Our aim was to tune the biaxial strain in the (010) plane until the density of Al3GaInP5 (Imm2) came within 0.010 g/cm³ of 3.188 g/cm³. All runs were done in tblite 0.8.0 with GFN1-xTB. Our choice was restricted to the settings we could actually run, which were -2.4, -1.2, 0, +1.2 and +2.4 %.

The run at 0 % comes out at 3.098 g/cm³.
Since stretching a crystal usually lowers its density and our value was too low, it made sense to try -1.2 % next. That run gave 3.145 g/cm³.
Drawing a straight line through the last two results puts the target near -2.3 %, so we ran the closest available setting, -2.4 %, and got 3.192 g/cm³.
This meets the target: at -2.4 %, the value is 3.192 g/cm³, which is close enough to 3.188 g/cm³. We needed three runs in total.